Screening crystals of space group Cm for a specified mean nearest-neighbour distance

The search covers 15 crystals of space group Cm, of which one with a mean nearest-neighbour distance of 2.5755 Å, to within 0.0400 Å, is required. Each candidate is calculated individually with LDA in CP2K. The mean atomic mass of each candidate, already known, is listed in the following table.

```
candidate,mean atomic mass (u)
Si5GeSnC5,32.65
GaB3AsN3,27.39
AlGaBP3,33.41
Al2Ga4As3P3,54.21
Cd2TeS,96.12
GeSnSb4Te8,121.37
Ge2BiSbTeSe4,102.16
Al4SbAsP2,45.82
MgCdHgO3,64.22
AlIn2AsN2,59.93
Zn2TeSe,84.33
ScGaIn2N4,50.04
SnC7,25.35
SiSn,73.40
Ge5C7,37.27
```

Previous results for crystals of space group Cm indicate that the mean nearest-neighbour distance is mostly larger where the mean atomic mass is higher. This relation informs the selection. The first candidate is Si5GeSnC5, for which the mean nearest-neighbour distance comes out as 1.9360 Å. Since the value falls short of the target, the next candidate should have a higher mean atomic mass. The choice falls on SiSn (73.40 u), which gives 2.4590 Å. Drawing a straight line through the two most recent results, the target corresponds to a mean atomic mass of approximately 82.48 u. The closest remaining candidate is Zn2TeSe, at 84.33 u, which gives 2.4756 Å. Being too low, this value points to a crystal with a higher mean atomic mass. Cd2TeS, with 96.12 u, is calculated next and gives 2.5821 Å. This crystal is therefore the one sought, and the search ends.